# Screening crystals that contain selenium by effective hole mass

Which of 8 crystals that contain selenium has an effective hole mass of 0.446 mₑ, within 0.030 mₑ? We calculate the effective hole mass for one candidate at a time with SCAN in VASP. We took the crystal structures as relaxed beforehand with r2SCAN+rVV10. For each candidate, the band gap is available from previous calculations and is listed below.

```
candidate          band gap (eV)
WMoSe4 (P-6m2)              1.07
W3Te4Se2 (P3m1)             0.35
Ge2TeSe (Pmn2_1)            0.46
Ge4TeSe2S (Pm)              0.83
Ge4SnTe4Se (R3m)            0.52
Sc2Se3 (Pnma)               0.46
Ge4TeSe3 (Pm)               0.70
W2Mo2Te5Se2S (Cm)           0.86
```

To choose the next candidate, we rely on a trend seen in earlier results for crystals that contain selenium: a larger band gap mostly comes with a larger effective hole mass. The first candidate is Ge4SnTe4Se, and its effective hole mass comes out as 0.196 mₑ. The result is below the target, so we pick a crystal with a larger band gap. Ge4TeSe3, at 0.70 eV, gives 0.374 mₑ. A linear estimate from the last two results places the target near a band gap of 0.77 eV. The closest remaining candidate is Ge4TeSe2S, at 0.83 eV, which gives 1.020 mₑ. After three runs, the search stops without finding the crystal. The rule behind the search places its band gap between 0.70 eV and 0.83 eV, and no candidate left untried has a value there. The nearest we came was Ge4TeSe3, with 0.374 mₑ.